### Adjusting biaxial strain in the (100) plane to obtain a given strain normal to the plane for TiIr2WO8 (Cmm2)

At which biaxial strain in the (100) plane does the strain normal to the plane of TiIr2WO8 (Cmm2) reach -0.44 %, within 0.04 %? Calculations with PET-OMat-S in UPET are used to answer this. Calculations are available at -1, -0.5, +0.5 and +1 % and at no other settings.

Starting at +0.5 % gives a value of -0.24 %. It is known that a crystal that is stretched in a plane usually gets thinner across it. Given a value that is too high, the search turns to +1 %, where the result is -0.44 %. The target of -0.44 % is thereby met within the tolerance, after two runs in all.